# Tuning the volume per atom of Mg2Ge (antifluorite) by pressure

Task: find the pressure at which Mg2Ge (antifluorite) has a volume per atom of 20.850 Å³ ± 0.030 Å³, using LDA in SIESTA. Calculations are limited to the settings 0, 0.5, 1 and 1.5 GPa.

The run at 1.5 GPa comes first and returns 20.598 Å³. So far the result is too low, and pressure lowers the volume per atom. The search therefore moves to 1 GPa and obtains 20.760 Å³. The linear estimate from the last two runs is about 0.72 GPa, so the next run is at 0.5 GPa, the closest available setting: 20.933 Å³. The search ends without a match. 0.5 GPa and 1 GPa are adjacent settings whose results bracket 20.850 Å³, but neither is within the tolerance. Closest: 0.5 GPa, giving 20.933 Å³. A straight line between the two reaches the target near 0.74 GPa.

All runs described above appear below in the order in which they were carried out.

| pressure (GPa) | volume per atom (Å³) |
|---|---|
| 1.5 | 20.598 |
| 1 | 20.760 |
| 0.5 | 20.933 |